# Which of the crystals of 5 elements has the band gap we are after?

The search is for one of 9 crystals of 5 elements with a band gap of 2.8 eV, give or take 0.1 eV. Each candidate is calculated in turn with PBEsol in VASP.

The table below collects the mean nearest-neighbour distance of each candidate, taken from earlier calculations.

| candidate | mean nearest-neighbour distance (Å) |
|---|---|
| KLaHfTiO6 (Pmm2) | 2.097 |
| BaZrSnPbO6 (Pmm2) | 2.187 |
| HfCu2HgSeS3 (Cm) | 2.344 |
| MgCdGePbO6 (R3) | 1.986 |
| Cu4BiAs2PS4 (Pm) | 2.264 |
| Cd3HgTe2SeS (P3m1) | 2.650 |
| Cs2NaLiH4O4 (Cm) | 1.466 |
| K2BiPCO7 (P2_1/m) | 1.700 |
| MgZn5TeSe3S2 (Pm) | 2.401 |

The choice is guided by a pattern seen earlier in crystals of 5 elements. Those whose mean nearest-neighbour distance is larger mostly have a smaller band gap.

The first candidate is MgZn5TeSe3S2, with a band gap of 0.8 eV.

That falls short of the target, which points to a smaller mean nearest-neighbour distance. The choice is MgCdGePbO6, with a mean nearest-neighbour distance of 1.986 Å, and it comes out at 0.6 eV.

The result for MgCdGePbO6 moved away from the target, against the rule of thumb, so the mean nearest-neighbour distance is not all that counts. The search goes on. Since the value falls short, we look for a smaller mean nearest-neighbour distance and choose Cs2NaLiH4O4, with 1.466 Å. Its result is 2.8 eV.

That settles it: this crystal is the one we were after.